### Looking through films with (100) faces for a target value of ionisation energy

Goal: among 10 films with (100) faces, find one with an ionisation energy of 8.926 eV (tolerance 0.100 eV). Each candidate is calculated separately in GPAW at the PBE level.

Earlier calculations give the band gap of each candidate:

```
candidate	crystal structure	film	band gap (eV)
Al4GaAs5(100)	Imm2	8.1 Å	1.201
SiO2(100)	rutile	4.2 Å	4.651
GeO2(100)	rutile	9.0 Å	1.931
Al2B3As5(100)	C2	16.5 Å	0.946
Sn2SeS(100)	Pmn2_1	4.1 Å	0.885
YTaO4(100)	P2_1	5.2 Å	2.976
MgZn2SeS2(100)	I-4m2	8.0 Å	2.298
Al2GaAs2P(100)	I-4m2	6.0 Å	0.324
HfNF(100)	Pmn2_1	5.0 Å	2.179
AlIn4P5(100)	I-4	18.5 Å	1.020
```

Guide for the choice: in earlier results for films with (100) faces, band gap and ionisation energy mostly rise together.

Run 1 is Sn2SeS(100). Result: 4.915 eV. The result lies below the target. The next candidate therefore has a larger band gap: SiO2(100), at 4.651 eV, which gives 8.882 eV. Close enough to 8.926 eV, so this crystal is the answer. Stopped after two runs.